Target mean nearest-neighbour distance for NiPtGe2 (Pmn2_1): search over strain along [001] under uniaxial stress

Goal: a mean nearest-neighbour distance of 2.468 Å for NiPtGe2 (Pmn2_1), within 0.001 Å, by varying the strain along [001] under uniaxial stress. All runs use PET-OMat-S in UPET. Calculations can be run at 0, +1, +2 and +3 % and at no other settings.

The search starts at +1 % with a result of 2.461 Å.

So far the value is too low. Given that stretching a crystal usually moves its atoms apart, +3 % is run next and produces 2.471 Å.

A straight line through the last two runs reaches the target at about +2.4 %. The nearest available setting, +2 %, gives 2.466 Å.

The target 2.468 Å lies between the results for the neighbouring settings +2 % and +3 %, but neither is within the tolerance. The closest is +2 %, with 2.466 Å. A straight line between the two results reaches the target at about +2.4 %.